Among 15 crystals of space group R3m that contain fluorine, is there one whose band gap comes to 1.356 eV, within 0.100 eV? The band gap of each candidate is worked out in turn, using PBE+D3(BJ) in VASP 6.6.1. Earlier calculations already give the volume per atom of each candidate, as the table below shows.

```
candidate  volume per atom (Å³)
NbSbF                     18.85
InAuNF                    15.37
LiYH2F2                   12.24
NaYI2F2                   25.52
LiInH2F2                  11.06
InAgNF                    14.74
AgAsNF                    13.49
KYI2F2                    27.09
LuAgH2F2                  14.05
InCuNF                    12.98
LuAgPF                    16.38
YAgI2F2                   26.54
LiSbNF                    14.24
LiScH2F2                  10.37
LiPNF                     11.09
```

Among crystals of space group R3m that contain fluorine, a larger volume per atom has usually gone together with a smaller band gap. That pattern steers the search.

1. For LiScH2F2, the first crystal calculated, the band gap is 2.952 eV.
2. Since the value is above the target, a crystal with a larger volume per atom comes next. NbSbF, whose volume per atom is 18.85 Å³, yields 0.000 eV.
3. A linear estimate from the two latest results places the target at about 14.95 Å³ in volume per atom. InAgNF, at 14.74 Å³, is the closest remaining candidate, giving 0.000 eV.
4. To bring the value up, the next choice has a smaller volume per atom: LiInH2F2, at 11.06 Å³, giving 2.105 eV.
5. A straight line through the last two results puts the target at a volume per atom of about 12.37 Å³. The nearest of the remaining candidates is LiYH2F2, at 12.24 Å³, and it gives 3.478 eV.
6. Here the rule of thumb fails: the value for LiYH2F2 moves away from the target, so the volume per atom cannot be all that matters. The search carries on. To bring the value down, the next choice has a larger volume per atom: LiSbNF, at 14.24 Å³, giving 1.376 eV.

This crystal is the one the search set out to find.